We want the density of CoNiAsP (Pmm2) to come to 7.76 g/cm³, within 0.03 g/cm³, and ask which pressure achieves this. The answer comes from r2SCAN calculations in VASP 6.6.1. The choice is restricted to 0, 4, 8 and 16 GPa, since these are the only settings at which a run can be made.

The search opens with a run at 0 GPa, which gives 7.20 g/cm³.

So far the value is too low. Physics gives a clear hint here: pressure raises the density. Following that hint, we move to 4 GPa and obtain 7.36 g/cm³.

A straight line through the last two runs reaches the target at about 14.0 GPa. The nearest setting available is 16 GPa, which gives 7.77 g/cm³.

This result lies within the tolerance, which completes the search.

To keep track of the procedure, the table below shows every run in turn, from the first to the last.

```
pressure (GPa)  density (g/cm³)
0                          7.20
4                          7.36
16                         7.77
```